Among 15 films with (001) faces, one with an ionisation energy of 4.3 eV within 0.2 eV is searched for. Each candidate is calculated in turn with PBE+D3(BJ) using VASP 6.6.1. Structures relaxed beforehand with PBEsol were used.

For each candidate, the band gap from previous calculations is shown in the table below.

| candidate | crystal structure | film | band gap (eV) |
|---|---|---|---|
| GeSnO4(001) | P2_1/c | 4.9 Å | 1.091 |
| SiO2(001) | P4_32_12 | 7.0 Å | 3.518 |
| SnO2(001) | rutile | 6.4 Å | 0.837 |
| Ca3AsN(001) | Pnma | 13.3 Å | 0.478 |
| Na3AlP2(001) | Ibam | 6.7 Å | 0.957 |
| KCl(001) | rock salt | 12.4 Å | 5.054 |
| SiGeO4(001) | C2 | 19.0 Å | 2.818 |
| Ba2PbO4(001) | I4/mmm | 6.6 Å | 1.567 |
| KClO4(001) | Pnma | 3.6 Å | 5.529 |
| Ge(001) | diamond | 21.3 Å, H-capped | 0.498 |
| Na3PS4(001) | I-43m | 13.8 Å | 2.436 |
| SiGeSn(001) | C2/m | 16.0 Å, H-capped | 0.586 |
| ZnO(001) | rock salt | 10.7 Å | 0.803 |
| BeO(001) | P4_2/mnm | 12.1 Å | 5.518 |
| KAgSiO3(001) | C2/c | 10.0 Å | 2.173 |

For films with (001) faces, earlier calculations indicate that the ionisation energy is mostly higher where the band gap is larger. Candidates are selected with this in mind. The search starts with SnO2(001), for which 6.8 eV is obtained. Since the value is too high, Ca3AsN(001) is calculated next for its smaller band gap of 0.478 eV. The result is 2.0 eV. A straight line through the last two results puts the target at a band gap of about 0.650 eV. SiGeSn(001) comes nearest among those left (0.586 eV) and gives 4.6 eV. Too high. A smaller band gap is chosen next, that of Ge(001) (0.498 eV), which yields 4.4 eV. The crystal sought is thus identified after four runs.